The question is which of 9 crystals of space group P3m1 has an elastic constant C33 of 474.87 GPa within 20.00 GPa. To answer it, we calculate the elastic constant C33 with PBEsol in the unnamed code, taking the candidates one by one.

The table below gives the mean nearest-neighbour distance of every candidate, taken from earlier calculations.

```
candidate    mean nearest-neighbour distance (Å)
MgZn5Te5S                                   2.56
CoNiPd                                      2.47
HfMoCN                                      2.20
InCuAuSb                                    2.67
Zn2Hg2SeS3                                  2.42
Cd5HgTe4Se2                                 2.73
Ta2VMoC2                                    2.11
TiNb2CN2                                    2.16
NiAuPdSn                                    2.51
```

Among crystals of space group P3m1, a larger mean nearest-neighbour distance has mostly gone together with a lower elastic constant C33 in earlier results. We use this trend to decide which candidate to try next.

Our first choice is Cd5HgTe4Se2, for which we obtain 72.10 GPa. To raise the result, a candidate with a smaller mean nearest-neighbour distance is selected: Zn2Hg2SeS3 (2.42 Å), giving 119.32 GPa. Since the value is too low, the search turns to a smaller mean nearest-neighbour distance, choosing TiNb2CN2 (2.16 Å). It gives 455.76 GPa. That falls within the tolerance, so the search ends here with this crystal after three runs.